CdSn4S5 (I4/mmm): biaxial strain in the (001) plane required for a given volume per atom

For CdSn4S5 (I4/mmm), the biaxial strain in the (001) plane giving a volume per atom of 23.6 Å³, to within 0.1 Å³, was sought through a series of calculations with PBEsol in VASP 6.6.1. The available settings were limited to -0.75, 0, +0.75 and +1.5 %, and no runs were made at other values.

The first run, at 0 %, gave 23.1 Å³. +1.5 % was tried next and gave 23.7 Å³. It had been chosen because the value was too low and because stretching a crystal usually gives it more volume. The result at +1.5 %, 23.7 Å³, met the target of 23.6 Å³, which ended the search after two runs. Interpolated between the runs, 23.6 Å³ itself would have been obtained at about +1.250 %.